The question to be answered is at which biaxial strain in the (0001) plane the volume per atom of NbWSeS3 (P3m1) reaches 18.998 Å³, within 0.100 Å³. It is answered by calculations with rev-vdW-DF2 in VASP 6.6.1. The settings at which a calculation may be performed are restricted to -1.5, 0, +1.5 and +3 %.

A first run is made at 0 %, and a value of 19.202 Å³ is obtained.

The next setting is fixed by the observation that stretching a crystal usually gives it more volume. As the present value is too high, the run is made at -1.5 %. It gives 18.716 Å³.

No setting meets the tolerance. The neighbouring settings -1.5 % and 0 % give results on either side of 18.998 Å³, and the nearer of them, from 0 %, is 19.202 Å³. Linear interpolation between the two places the target at about -0.6 %.